Target elastic constant C33 among crystals that contain aluminium

We look among 9 crystals that contain aluminium for an elastic constant C33 of 245 GPa within 9 GPa, calculating one candidate after another with PET-OMat-S in UPET 0.3.1.

Earlier calculations give the volume per atom of each candidate:

| candidate | structure | volume per atom (Å³) |
|---|---|---|
| Al3GaB2Sb6 | P31m | 26.0 |
| Al2Ni | I4/mmm | 13.3 |
| Ti5Al10Mo | P4mm | 15.8 |
| AlIn7Sb5P3 | P3m1 | 31.8 |
| Al3Sb2P | I-4m2 | 26.8 |
| Al6Ni2PtRh3 | P4mm | 13.2 |
| Al3CoNiAg | P3m1 | 13.4 |
| Al3Co2Ni2 | R-3m | 12.4 |
| AlGa5N6 | R3 | 11.6 |

In earlier results for crystals that contain aluminium, volumes per atom and elastic constants C33 mostly move in opposite directions, a larger volume per atom going with a lower elastic constant C33. This guides the choice.

First: Al3CoNiAg, giving 196 GPa. Below the target, so a smaller volume per atom is needed: AlGa5N6, at 11.6 Å³, gives 366 GPa. A linear estimate places the target near a volume per atom of 12.9 Å³. Of the remaining candidates, Al6Ni2PtRh3 (13.2 Å³) is closest and yields 214 GPa. Too low. Next is Al3Co2Ni2, whose volume per atom is smaller (12.4 Å³). Result: 316 GPa. No remaining candidate lies in the required volume per atom window of 12.4 Å³ to 13.2 Å³, which follows from the results and the rule that guided the search. The search therefore stops here, after four runs. Closest was Al6Ni2PtRh3, at 214 GPa.